# Finding a crystal with a given band gap among crystals that contain arsenic

The question is which of 11 crystals that contain arsenic has a band gap of 1.182 eV within 0.050 eV. To answer it, we calculate the band gap with r2SCAN+rVV10 in VASP, taking the candidates one by one. The starting point for these calculations was a set of structures already relaxed with PBEsol. For each candidate the mean atomic mass is already known, as the following table shows.

| candidate | mean atomic mass (u) |
|---|---|
| Al4SbAs2P (Pmm2) | 51.31 |
| Ga5Sb4As (Cm) | 91.06 |
| In5SbAs2P2 (I-4m2) | 90.77 |
| Ga5As3P2 (R3m) | 63.53 |
| TaNb3Ge4Sb2As2 (I4mm) | 95.30 |
| Mn2AsCl (P3m1) | 55.06 |
| Nb4AsP3 (Pmm2) | 67.43 |
| B6Sb2AsP3 (Pm) | 39.69 |
| Al5SbAs2P2 (I-4m2) | 46.85 |
| AlIn3As4 (R3m) | 83.89 |
| AlGa5As6 (P3m1) | 68.76 |

Among crystals that contain arsenic, a higher mean atomic mass has mostly gone together with a smaller band gap in earlier results. We use this trend to decide which candidate to try next.

1. The search opens with TaNb3Ge4Sb2As2, whose calculated band gap is 0.000 eV.
2. Since the value is too low, the search turns to a lower mean atomic mass, choosing Al4SbAs2P (51.31 u). It gives 1.180 eV.

That falls within the tolerance, so the search ends here with this crystal after two runs.